This section searches 14 crystals of space group P4/mcc for one whose formation energy is −3.2951 eV/atom, within 0.1000 eV/atom. Each candidate is calculated separately with PBEsol in GPAW 26.7.0. The table below lists the mean nearest-neighbour distance of each candidate as obtained in earlier calculations.

| candidate | mean nearest-neighbour distance (Å) |
|---|---|
| Sr2ZrTiO6 | 2.11 |
| SbTe4 | 2.92 |
| CoW4P | 2.48 |
| Sr2ZrHfO6 | 2.18 |
| NbTe4 | 2.86 |
| TaTe4 | 2.86 |
| TaI4 | 2.91 |
| Nb4CoP | 2.54 |
| Ta4CoP | 2.53 |
| Hf4NiP | 2.67 |
| TaSe4 | 2.57 |
| Sr2HfTiO6 | 2.11 |
| Sr2HfSnO6 | 2.17 |
| Ta4BC | 2.41 |

Earlier results for crystals of space group P4/mcc show that a larger mean nearest-neighbour distance mostly goes with a higher formation energy. This tendency guided the choice of candidates. The first candidate is CoW4P, with a calculated formation energy of −0.1785 eV/atom. The result lies above the target, so Sr2ZrTiO6, whose mean nearest-neighbour distance is smaller at 2.11 Å, is calculated next. It yields −3.2899 eV/atom. As the result lies within the tolerance, the search ended with this crystal.